This search looked for a crystal among 11 crystals that contain aluminium with a minimum direct gap of 4.76 eV, within 0.20 eV. The minimum direct gap was computed one candidate at a time, with r2SCAN in the unnamed code. The following table lists the candidates with their mean atomic mass, which did not need to be calculated.

| candidate | mean atomic mass (u) |
|---|---|
| Al4O5 (Cmcm) | 20.88 |
| AlN (zinc blende) | 20.49 |
| Al2InBN4 (P-42m) | 29.45 |
| AlGaIn4N6 (Cm) | 53.34 |
| LuAl2GaO6 (R3) | 39.47 |
| Al5GaP6 (P3m1) | 32.54 |
| InAlN2 (P4/nmm) | 42.45 |
| Al3SbAsP (P3m1) | 51.43 |
| Al4GaSb5 (Imm2) | 78.65 |
| AlGa3Sb2As2 (Cmm2) | 78.69 |
| AlAuS2 (P6_3/mmc) | 72.02 |

Among crystals that contain aluminium, a higher mean atomic mass had mostly come with a smaller minimum direct gap in earlier results, so this trend was followed when picking candidates. The search began with InAlN2. Its minimum direct gap came out as 2.40 eV. Because the result was too low, the search turned to a lower mean atomic mass. AlN, with a mean atomic mass of 20.49 u, gave 4.84 eV. This identified the crystal that had been sought, so no more candidates were checked.